At which share of Si replaced by Ge does the lattice parameter a of Si (diamond) come to 5.685 Å, within 0.010 Å? Calculations with PBEsol in GPAW answer this. You may choose from 0, 37.5, 62.5, 75 and 100 %, and no other settings are possible.

Starting at 75 %, the result is 5.620 Å.

The value is too low. One run alone does not tell the direction, so we try 100 % next and get 5.688 Å.

With this, the result is within the tolerance and we stop after two runs.

If one interpolates between the runs, 5.685 Å itself falls at about 98.9 %.